Finding the share of Sb replaced by As that gives BSb (zinc blende) a chosen Young's modulus

Using UPET with PET-OMAD-S, runs at several values of the share of Sb replaced by As are made until the Young's modulus of BSb (zinc blende) is within 4.00 GPa of 254.29 GPa. Runs are available only at the following settings: 0, 25, 50, 75 and 100 %.

Starting at 0 %, the calculation gives 171.31 GPa. A first run at the edge of the range gave too low a value. There is nothing further out to try, so the search moves inward to 50 %, which yields 200.75 GPa. The direction was right, but the step was too small. At 75 %, further along, the result is 226.49 GPa. Going the same way a bit further, the run at 100 % gives 253.38 GPa. This result is close enough to the target of 254.29 GPa, and the search stops after four runs.